Fermi velocity of Ta (bcc) tuned by pressure

Goal: a Fermi velocity of 6.317 ×10⁵ m/s (within 0.010 ×10⁵ m/s) for Ta (bcc), to be reached by adjusting the pressure. All runs used PBEsol in SIESTA. The runs were limited to 0, 1.5, 3 and 4.5 GPa. No other settings were possible.

A first calculation at 1.5 GPa gave 6.234 ×10⁵ m/s. Since the value was too low and one run gave no direction, the next run was placed at 0 GPa. Result: 6.177 ×10⁵ m/s. From a straight line through the last two points, the target lay at about 3.7 GPa. At 3 GPa, the nearest available setting, the result was 6.288 ×10⁵ m/s. The change went toward the target but did not reach it. A run further on, at 4.5 GPa, gave 6.337 ×10⁵ m/s. No setting met the target of 6.317 ×10⁵ m/s. The neighbouring settings 3 GPa and 4.5 GPa bracketed it, but neither result was within the tolerance. The closest was 4.5 GPa, with 6.337 ×10⁵ m/s. A straight line between the two results reached the target at about 3.9 GPa.